# Finding the pressure at which KI (NiAs type) reaches a target mean nearest-neighbour distance

For KI (NiAs type), we look for the pressure that gives a mean nearest-neighbour distance of 3.4375 Å within 0.0100 Å. Each run is a calculation with PBE in VASP. Each run must use one of the following settings: 0, 1, 2 and 3 GPa.

We begin at 0 GPa and obtain 3.6002 Å.

It is known that pressure usually brings the atoms closer together. With the present value too high, the search therefore continues with 1 GPa, and the result is 3.5079 Å.

From the last two runs, a linear estimate gives about 1.8 GPa. The next run is made at 2 GPa, the setting closest to it, with the result 3.4414 Å.

With this value the target of 3.4375 Å is met within the tolerance, and the search is finished.